The question here is which of 10 crystals of three elements has an electronic permittivity of 7.01 to within 0.20. We calculate the electronic permittivity candidate by candidate with PBE, using VASP. The following table collects the band gap for each candidate, as obtained in earlier calculations.

| candidate | band gap (eV) |
|---|---|
| ScAl5N6 (P31m) | 3.88 |
| TaSbO5 (Pm) | 1.04 |
| HfTi3O8 (Cmmm) | 1.93 |
| AlGa4P5 (I-4m2) | 1.61 |
| Al4AsP3 (R3m) | 1.35 |
| Cs3BrCl2 (Immm) | 4.45 |
| SrCdF4 (P4/mmm) | 3.90 |
| BaHBr (P4/nmm) | 3.21 |
| MgCdTe2 (P-4m2) | 1.37 |
| Al7BN8 (Pm) | 3.92 |

We are guided by earlier results for crystals of three elements, in which a larger band gap mostly came with a lower electronic permittivity.

The first candidate is BaHBr, with an electronic permittivity of 3.90. The result falls short of the target, which points to a smaller band gap. We therefore take AlGa4P5 (1.61 eV) and obtain 10.09. The result exceeds the target, which points to a larger band gap. We therefore take HfTi3O8 (1.93 eV) and obtain 6.98. This is close enough to 7.01 to satisfy the tolerance, and we take this crystal as the result.